The goal was to identify which of 12 crystals that contain tungsten has a shear modulus of 143 GPa to within 4 GPa. For this purpose, the shear modulus was calculated with PET-OMat-S in UPET 0.3.1, one candidate after another. For each candidate, the formation energy obtained in earlier calculations is given in the table below.

```
candidate          formation energy (eV/atom)
NiIrW2 (Pmmm)                           -0.11
VWSi4 (Cmmm)                            -0.38
Nb2CrWN2 (P4mm)                         -0.68
Al5CuWMo (P4/mmm)                       -0.18
HfWSiC (R3m)                            -0.30
W5Mo2 (Fmmm)                             0.00
TaWC (P3m1)                             -0.36
CrW4MoN6 (P1)                           -0.33
NiW (P4/mmm)                             0.08
ZrWMoC2 (R3m)                           -0.24
TiCu4W (F-43m)                           0.18
Au7W (Fm-3m)                             0.33
```

The choice of candidates was guided by earlier results for crystals that contain tungsten, in which a higher formation energy mostly goes together with a lower shear modulus.

We began with CrW4MoN6, for which the calculation yields 134 GPa. This is below the target, so we turned to a crystal with a lower formation energy, namely VWSi4 (-0.38 eV/atom), which gives 141 GPa. This candidate is accordingly the crystal in question, which brought the search to an end.